**MgNi3C (Pm-3m): adjusting biaxial strain in the (001) plane to reach a set volume per atom**

Goal: a volume per atom of 11.072 Å³ (within 0.009 Å³) for MgNi3C (Pm-3m), reached by changing the biaxial strain in the (001) plane. Calculations were done with SevenNet-0 in SevenNet. Only the settings -2.4, -1.6, -0.8 and 0 % were available for the runs.

At -0.8 %, the first calculation gave 11.005 Å³. Because stretching a crystal usually gives it more volume and the last result was too low, the next setting followed directly: 0 %. Its run gave 11.072 Å³. The value was within the tolerance, so we stopped after two runs.